**Finding the share of Si replaced by Ga that gives MgZnSi2O6 (R3) a chosen maximum gap near the Fermi level**

The aim is to find the share of Si replaced by Ga at which the maximum gap near the Fermi level of MgZnSi2O6 (R3) reaches 3.8 eV, within 0.1 eV. Calculations with PBE in Quantum ESPRESSO answer this. Only the settings 0, 7.14, 12.5 and 25 % are accessible in the calculations.

The initial setting is 7.14 %. It gives 4.2 eV. The value exceeds the target. A second setting, 25 %, is tried to see how the result responds. It gives 3.8 eV. This result lies within the tolerance, so the search ends here.